The question for ZrHfN2 (P4/mmm) is at which biaxial strain in the (001) plane its mean nearest-neighbour distance reaches 2.2375 Å, within 0.0010 Å. We are answering it with PBEsol calculations in VASP 6.6.1. The available settings are 0, +0.8, +1.6 and +2.4 %, and nothing in between can be run.

At 0 %, the starting point, the result is 2.2599 Å. A value that is too high from the very end of the range narrows things down to one side. Our next run therefore used +1.6 %, and it returned 2.2443 Å. Drawing a straight line through the last two results puts the target near +2.30 %. We ran the closest available setting, +2.4 %, and got 2.2374 Å. We are now within the tolerance of the target, so no further runs are needed. In total the search took three runs.